This memo records a search for the strain along [110] under uniaxial stress at which Al2AsP (P-4m2) has a band gap of 1.225 eV, within 0.006 eV, using PBE+D3(BJ) in Quantum ESPRESSO 7.5. Structural relaxation was done separately, with PBE, prior to these calculations. The set of permitted settings is -1.5, -1, -0.5 and 0 %. Runs outside this set are not possible.

At -1.5 %, the first result is 1.174 eV. The extreme setting used first gave a value below the target, so the search continues on one side only, with -0.5 %. The result is 1.236 eV. Since the target falls between the values at -1.5 % and -0.5 %, -1 % is chosen next. Result: 1.206 eV. The results for the adjacent settings -1 % and -0.5 % enclose 1.225 eV, yet each lies outside the tolerance. The closest result belongs to -0.5 % and amounts to 1.236 eV. Joining the two results by a straight line gives an estimate of about -0.68 % for the target.